### Setting the mean nearest-neighbour distance of AgInTe2 (I-42d) by varying the biaxial strain in the (100) plane

For AgInTe2 (I-42d), the biaxial strain in the (100) plane giving a mean nearest-neighbour distance of 2.759 Å (within 0.001 Å) is determined by a series of PBEsol runs in VASP 6.6.1. No settings other than -0.5, 0, +0.5 and +1 % were considered in the runs.

The search is started at 0 %, which gives 2.762 Å. The result is too high, and stretching a crystal usually moves its atoms apart. The next setting is therefore -0.5 %, for which 2.759 Å is obtained. This result lies within the tolerance, so no further runs are made.